Target: a volume per atom of 25.0 Å³, within 0.5 Å³. Candidates: 13 crystals that contain gallium. Method: PET-OMAD-S in UPET 0.3.1, one candidate per run.

For each candidate, the known mean atomic mass is given below.

| candidate | mean atomic mass (u) |
|---|---|
| GaCuSe2 (P-4m2) | 73 |
| Ga3In3Sb5N (Cm) | 98 |
| GaB2N3 (Imm2) | 22 |
| Ga4AsP3 (P3m1) | 56 |
| Ga3BiAs2 (I-4m2) | 95 |
| AlGaBiAs (P3m1) | 95 |
| Y5Ga3 (P6_3/mcm) | 82 |
| Ga6AgIr (P-6m2) | 90 |
| Ga3InAsP3 (P3m1) | 61 |
| Ga2InSbAs2 (P3m1) | 88 |
| Al7Ga (R-3m) | 32 |
| Ga3Fe (P4_2/mnm) | 66 |
| GaIn2N3 (Imm2) | 57 |

In earlier results for crystals that contain gallium, a larger volume per atom mostly comes with a higher mean atomic mass. Candidates are chosen with this in mind. First, Ga4AsP3: the volume per atom is 20.7 Å³. Since the value is too low, we try GaCuSe2. Its mean atomic mass of 73 u is higher. The result is 21.5 Å³. Below the target, the search moves to a higher mean atomic mass and takes Ga2InSbAs2 (88 u). This gives 26.5 Å³. By a straight line through the last two points, the target lies near a mean atomic mass of 84 u. We take Y5Ga3, with 82 u, and obtain 25.3 Å³. This is the crystal sought. In total, four runs were made.